At which share of Sb replaced by As does the volume per atom of GaIn5Sb5P (Cm) reach 27.1 Å³, within 0.3 Å³? Calculations with WC in SIESTA answer this. Runs are possible only at 0, 20, 60, 80 and 100 %.

First run: at 0 %, the value is 32.4 Å³. The first run sat at the edge of the available settings. Its value came out too high. All remaining candidates lie on one side, and 60 % is next. It yields 29.2 Å³. A straight line through the last two runs reaches the target at about 99 %. The nearest available setting is 100 %. It gives 27.2 Å³. This falls within the tolerance of the target value, 27.1 Å³. The search ends after three runs.

The runs appear below in the order in which they were carried out.

```
share replaced (%)  volume per atom (Å³)
0                                   32.4
60                                  29.2
100                                 27.2
```